### Finding the biaxial strain in the (010) plane at which TaSbP4O10 (Pc) reaches a target volume per atom

Target: a volume per atom of 15.391 Å³ for TaSbP4O10 (Pc), within 0.010 Å³. Setting to vary: biaxial strain in the (010) plane. Each value is calculated with PBE in the unnamed plane-wave code. The available settings are -1.5, -1, -0.5 and 0 %. No other values can be run.

First run: -1 %. Result: 15.255 Å³. We try -0.5 % next, because the value is too low and stretching a crystal usually gives it more volume. The run gives 15.303 Å³. The linear estimate from the last two runs is about +0.42 %. We take 0 %, the closest available setting. The result is 15.387 Å³. The result lies within the tolerance, so the search is over.